Which of 16 crystals of 5 elements comes to a bulk modulus of 36 GPa, within 4 GPa, was determined through successive PET-OMat-S+D3(BJ) calculations in UPET, one candidate per run.

The volume per atom of each candidate is known from earlier calculations and is listed in the following table.

| candidate | structure | volume per atom (Å³) |
|---|---|---|
| Al3Ga2InSe4S2 | Cm | 24.3 |
| Al5Ga3Te2Se3S3 | P3m1 | 24.6 |
| Al3In3Bi3AsP2 | Cm | 29.2 |
| Bi2Sb2Te3SeS2 | Cm | 29.4 |
| Ga12BiSb2As3P6 | P1 | 23.1 |
| Ga2In2Sb2AsP | Pm | 27.9 |
| Al3In3Sb2As3P | P31m | 27.0 |
| Ga6In6Te5SeS6 | P31m | 27.6 |
| MgCdHg2SeS3 | Pm | 25.6 |
| Al3Ga3Sb3As2P | P31c | 25.2 |
| NaLiAlCoO4 | Cm | 8.7 |
| InBi2SbTe4Se2 | Cm | 30.4 |
| Al3GaAg4Te4Se4 | C2 | 27.1 |
| Al4Ga2Sb4AsP | P3m1 | 26.3 |
| Mg4SiGeSn2N8 | P1 | 12.6 |
| MgZn2Al3Sb3Te3 | Cm | 29.4 |

Among crystals of 5 elements, a larger volume per atom has in earlier results mostly gone with a lower bulk modulus, which served as a guide in choosing the next candidate.

The initial candidate, Al4Ga2Sb4AsP, has a calculated bulk modulus of 58 GPa. The value being too high, the search turns to Bi2Sb2Te3SeS2, which has a larger volume per atom (29.4 Å³). Its calculated value is 33 GPa. Its result meets the target of 36 GPa within the tolerance, which identifies it as the crystal sought.